The aim is to find which of 10 crystals that contain hafnium has an effective electron mass of 0.98 mₑ, within 0.02 mₑ. The effective electron mass is calculated for one candidate at a time with LDA in Quantum ESPRESSO. The crystal structures were relaxed with PBE+D3(BJ) before these calculations.

The table lists the minimum direct gap of each candidate, taken from earlier calculations.

| candidate | structure | minimum direct gap (eV) |
|---|---|---|
| HfSnS4 | P-3m1 | 1.46 |
| HfSnO4 | P-3m1 | 2.27 |
| HfNCl | R-3m | 2.46 |
| HfCdCl6 | R3 | 3.52 |
| HfTi3N4Cl4 | Cmm2 | 0.74 |
| HfPtS4 | P2/m | 0.80 |
| ZrHfS4 | P-3m1 | 1.34 |
| ZrHfTi2O8 | Pmm2 | 2.20 |
| HfIN | R-3m | 2.12 |
| HfBrN | R-3m | 2.35 |

For crystals that contain hafnium, earlier results link a larger minimum direct gap with a larger effective electron mass in most cases. Candidates are picked on that basis.

HfTi3N4Cl4 is calculated first and gives 0.40 mₑ. To bring the value up, HfSnO4 is calculated next, with a larger minimum direct gap of 2.27 eV. It yields 0.43 mₑ. Below target. Next is HfNCl, chosen for its larger minimum direct gap (2.46 eV), with the result 0.97 mₑ. This crystal is the one that was looked for, and the search ends here.